A Young's modulus of 56.7 GPa, within 7.0 GPa, is sought among 14 crystals that contain palladium. The Young's modulus of each candidate is obtained separately from a MACE-MPA-0 calculation in MACE.

Earlier calculations have already provided the volume per atom of every candidate, summarised in the table that follows.

```
candidate      structure  volume per atom (Å³)
MnFeCo3Pd3          P2/m                 13.32
CoPdSi2           Pmc2_1                 13.13
NiPdRu6Si4            Pm                 13.00
Mg2Co3Pd3C2        P-4m2                 12.31
Fe2CoPd             Amm2                 12.81
Ni12Pd2Pt           C2/m                 12.04
FeNi4Pd2Pt          P4mm                 12.91
Ti2PdPt             Pmm2                 15.59
NiPdSn4           P4/mmm                 22.47
Ni2PdPtSi2Ge2         Pm                 14.35
PdPtSi2           P2_1/m                 14.98
Fe2CoPd             P3m1                 12.93
Pd5Sn                R32                 16.21
CoPd2Si6            Immm                 15.07
```

Within crystals that contain palladium, previous results suggest that a larger volume per atom usually comes with a lower Young's modulus, so the volume per atom serves as a guide.

1. The calculation for PdPtSi2, the first candidate, yields a Young's modulus of 173.9 GPa.
2. As the result is too high, the search moves to a larger volume per atom and takes NiPdSn4 (22.47 Å³), which comes out at 58.8 GPa.

The value is close enough to the target of 56.7 GPa, so the search ends with this crystal.